## BePbAs2 (R3m): mean nearest-neighbour distance as controlled by share of As replaced by P

The question addressed here is what share of As replaced by P gives BePbAs2 (R3m) a mean nearest-neighbour distance of 2.302 Å, to within 0.005 Å. Each step is a calculation with PET-OMAD-S, carried out in UPET. The available settings are limited to 0, 25, 50, 75 and 100 %.

At 25 %, the starting point, the result is 2.382 Å.

Being too high, the first result leaves the direction open. A second run at 75 % returns 2.329 Å.

Moving further in the same direction, to 100 %, gives 2.303 Å.

The result falls within the tolerance, which completes the search.